Here we look for the thickness of a film with (110) faces at which the surface energy of BaTe (rock salt) equals 0.466 J/m², within 0.005 J/m², based on PBEsol calculations in GPAW 26.7.0. Runs are available only at the following settings: 4.9, 9.8, 14.7 and 19.7 Å.

A first run at 14.7 Å yields 0.557 J/m².

That is too high. One run does not show which way to go, so a second run follows at 4.9 Å. It gives 0.467 J/m². This is close enough to 0.466 J/m², so no further runs are needed.